### Finding the strain along [100] under uniaxial stress that gives Pb7Bi4Se13 (C2/m) a chosen volume per atom

Calculations with PBEsol in VASP are used to find the strain along [100] under uniaxial stress at which the volume per atom of Pb7Bi4Se13 (C2/m) comes to 28.631 Å³, within 0.008 Å³. The choice is limited to -1, -0.5, 0, +0.5 and +1 %, since these are the only settings at which runs can be made.

The search starts at 0 %, with a result of 28.549 Å³. It is known that stretching a crystal usually gives it more volume. As the value obtained so far is too low, the search moves to +1 %, and the result there is 28.632 Å³. This meets the target of 28.631 Å³ within the tolerance, and no further runs are needed.